Among 9 point defects in crystals that contain copper, which one reaches a defect formation energy of 5.69 eV, within 0.20 eV? Calculations with r2SCAN+rVV10 in the unnamed plane-wave code go through them one at a time. For every candidate, earlier calculations provide the maximum shift of a host atom, listed below.

```
candidate      crystal structure                                                     defect  max. shift of a host atom (Å)
CuAgI2                      P3m1        I vacancy (next to 1 Ag and 3 Cu), cell of 35 atoms                            2.5
Cu2SO4                      Fddd                         S-on-Cu antisite, cell of 28 atoms                            1.1
Ti2Al2NiCu2Ir              P-4m2          Ni-on-Cu antisite (site 2 of 2), cell of 32 atoms                            0.0
Al2CuAuO4                  P-6m2        O vacancy (next to 3 Al and 1 Cu), cell of 31 atoms                            0.3
GaInCu2O4                   Pmma  O vacancy (next to 1 Cu, 2 Ga and 1 In), cell of 31 atoms                            0.8
SrCu4As2                    R-3m                               Sr vacancy, cell of 27 atoms                            0.1
TiAl2NiCu4                  Pmmm                        Ni-on-Ti antisite, cell of 32 atoms                            0.2
ThCu2                     P6/mmm                          Ar interstitial, cell of 37 atoms                            1.5
SrCaCu2P2                  P-3m1                               Ca vacancy, cell of 23 atoms                            0.1
```

Among point defects in crystals that contain copper, a larger maximum shift of a host atom has mostly gone with a higher defect formation energy in earlier results. That is used here to pick candidates. The search opens with the O vacancy in GaInCu2O4, and the result is 4.15 eV. Too low, so the next pick has a larger maximum shift of a host atom. That is the Ar interstitial in ThCu2, at 1.5 Å, and it comes out at 5.70 eV. This is the crystal we were looking for, found after two runs.